Using PBEsol in GPAW 26.7.0, I searched for the share of Sb replaced by Bi at which B4SbAsP2 (Pmm2) has a band gap of 0.68 eV, within 0.03 eV. For the structures themselves, a prior relaxation with r2SCAN was used. The available runs are at 0, 33.3, 66.7 and 100 %, and computing at any other setting was not possible.

First try: 33.3 %, which gives 0.47 eV.

Since the value is too low and a single point gives no direction, I tried 0 % next, which gives 0.66 eV.

Close enough: the result is within tolerance, and two runs were needed in total.